We require the pressure that brings the lattice parameter c of InBi3S6 (R3m) to 54.50 Å (tolerance 0.07 Å). Runs were made with VASP 6.6.1 at the r2SCAN+D3(BJ) level. For this study, calculations are possible at 0, 0.5, 1 and 1.5 GPa and at no other setting.

The first run, at 0 GPa, gives 55.54 Å.

The result stands too high, and pressure usually shortens the lattice parameters. On that basis 1 GPa is chosen next and gives 54.51 Å. That lies within tolerance, and no further runs are needed.